I ask at which strain along [001] under uniaxial stress the band gap of TlBr (rock salt) reaches 2.129 eV, within 0.005 eV, and answer it with MS2 calculations in GPAW. The structures used here had been relaxed beforehand with PBEsol, not with the method of the calculations themselves. For this question I am restricted to runs at -1.2, 0, +1.2 and +2.4 %.

A first calculation at +1.2 % yields 2.102 eV. Too low. To find the direction I need a second point, and at −1.2 % I obtain 2.026 eV. On a straight line through the last two runs the target lies at about +2.1 %, so I go to +2.4 %, the nearest setting on offer. It gives 2.131 eV. This meets the target of 2.129 eV within the tolerance, so no further run is needed.

Below, in order of execution, are all the runs covered in this entry.

| strain (%) | band gap (eV) |
|---|---|
| 1.2 | 2.102 |
| −1.2 | 2.026 |
| 2.4 | 2.131 |